Determination of the biaxial strain in the (0001) plane required for a target minimum direct gap in HfSiC2 (R3m)

The aim was to identify the biaxial strain in the (0001) plane at which HfSiC2 (R3m) has a minimum direct gap of 1.165 eV, within 0.008 eV. To this end, PBEsol calculations were carried out with VASP. Only the settings -2, -1, 0, +1 and +2 % could be sampled in the calculations.

The first calculation, performed at −2 %, yielded 1.133 eV. The first run was performed at an end of the range of settings and fell short of the target. The remaining candidates therefore lay on one side only, and the calculation was repeated with 0 %, giving 1.204 eV. From a straight line through the two most recent points, the target is expected at about −1.1 %. The run at −1 %, the nearest available setting, yielded 1.167 eV. Agreement within the tolerance was thereby reached after three runs, and the search was ended.